Out of 11 crystals of space group P6_3mc, which one comes to a band gap of 5.23 eV, within 0.20 eV? We check the candidates one after another with PBE in Quantum ESPRESSO.

The mean nearest-neighbour distance of every candidate is known from previous calculations. Here they are:

\begin{tabular}{lr}
\hline
candidate & mean nearest-neighbour distance (Å) \\
\hline
VAlO4 & 1.7196 \\
Mg2SiO4 & 1.7182 \\
AlPO4 & 1.5676 \\
FeBC & 1.7473 \\
VSiC2 & 1.9137 \\
CdPbSeS & 2.6931 \\
GaIn3N4 & 2.0473 \\
SiSn6O8 & 1.9575 \\
ZrC & 2.1934 \\
SiSn3 & 2.6862 \\
CaHClO & 1.7617 \\
\hline
\end{tabular}

The choice is guided by a pattern seen earlier in crystals of space group P6_3mc. Those whose mean nearest-neighbour distance is larger mostly have a smaller band gap.

The search begins with SiSn3, giving 0.00 eV.

That falls short of the target, which points to a smaller mean nearest-neighbour distance. The choice is Mg2SiO4, with a mean nearest-neighbour distance of 1.7182 Å, and it comes out at 2.80 eV.

That is too low, so the next pick has a smaller mean nearest-neighbour distance: AlPO4, at 1.5676 Å. It gives 5.34 eV.

That settles it: this crystal is the one we were after.